### Which of the crystals that contain indium has the wanted mean nearest-neighbour distance

The task is to find a crystal with a mean nearest-neighbour distance of 2.9028 Å, within 0.0400 Å, among 14 crystals that contain indium. Each candidate is calculated separately with AM05 in SIESTA 5.4.2. The mean atomic mass of every candidate is already known. The table lists it.

```
candidate           mean atomic mass (u)
InF3 (R-3c)                         43.0
In4Sb3N (P-43m)                    104.8
LiInO (P4/mmm)                      45.9
Al2In6SbAs7 (Amm2)                  86.8
NaIn2 (P6/mmm)                      84.2
InN (wurtzite)                      64.4
Al2In3BAs6 (Cm)                     71.6
GaInN2 (C2/m)                       53.1
KInTe2 (I4/mcm)                    102.3
ZnIn2O4 (spinel)                    51.3
In2CuAgSe2S2 (P-4)                  77.9
K2InBiI6 (Fm-3m)                   116.3
NbInO4 (I-4m2)                      45.3
InAg3 (I4/mmm)                     109.6
```

The choice is guided by a trend seen in earlier results for crystals that contain indium. In these, the mean nearest-neighbour distance is mostly larger where the mean atomic mass is higher.

A first calculation for InN gives a mean nearest-neighbour distance of 2.1716 Å. Too low a result points to a crystal with a higher mean atomic mass. The choice is InAg3, with 109.6 u. It yields 2.9178 Å. This lies within the tolerance. This crystal is the one that was sought.